This memo records a search for the biaxial strain in the (0001) plane at which AlGa5N6 (R3) reaches a mean nearest-neighbour distance of 1.897 Å, give or take 0.001 Å. All runs use PBEsol in VASP. Only the following settings can be run: -2.4, -1.6, -0.8 and 0 %.

At 0 % the result is 1.923 Å. It is known that stretching a crystal usually moves its atoms apart. The value I have is too high, so I stepped to −1.6 % on the appropriate side and obtained 1.906 Å. From the last two runs, a linear estimate points to about −2.45 %, so I chose −2.4 % as the nearest available setting. It gives 1.897 Å. The result is within tolerance of the target, so no further runs are needed. Total: three runs.

The complete run log, in order of execution, is as follows.

| strain (%) | mean nearest-neighbour distance (Å) |
|---|---|
| 0 | 1.923 |
| −1.6 | 1.906 |
| −2.4 | 1.897 |